The question is which of 12 crystals of space group P3m1 that contain lead has a density within 0.100 g/cm³ of 7.234 g/cm³. PET-OMAD-S calculations in UPET are done for one candidate at a time. The following table gives the known mean atomic mass of every candidate.

```
candidate    mean atomic mass (u)
SiGe4Sn8Pb3                   118
SiGe2Pb3                      132
ZnPbSe2                       108
Si3Sn2Pb3                     118
Si4PbC5                        38
GeSnPb3C3                     106
Ge4SnPb                       103
CdPbS2                         96
SnPbSeS                       109
MgPbAs2                        95
GeSnPb2                       151
ZrPbBiN                       130
```

For crystals of space group P3m1 that contain lead, earlier results indicate that the density is mostly higher when the mean atomic mass is higher. This rule guided the next choice. Starting with CdPbS2, the calculated density is 5.462 g/cm³. Since the value is too low, the next candidate should have a higher mean atomic mass. SiGe2Pb3 (132 u) is chosen and gives 7.105 g/cm³. The value is below the target, and GeSnPb2, with a higher mean atomic mass of 151 u, is tried next. It gives 7.218 g/cm³. This is the crystal being searched for, and the search ends after three runs.